### Using the share of Si replaced by Ge to reach a target band gap for Si3SnO8 (C2/m)

Suppose we need the band gap of Si3SnO8 (C2/m) to be 1.15 eV, to within 0.10 eV. At which share of Si replaced by Ge does that happen? Calculations with PBEsol in ABINIT can tell us. In this tutorial, the only settings we can run are 0, 33.3, 66.7 and 100 %.

Our first try is at 0 %, and it gives 3.34 eV. With the first run at the end of the range and its value too high, the settings on one side are all that is left. The run with 66.7 % gives 1.79 eV.

Using a straight line through the two latest results, the estimate is about 94 %. The closest setting we can use is 100 %, and it yields 1.21 eV. That is within the tolerance of the target, so the search is finished.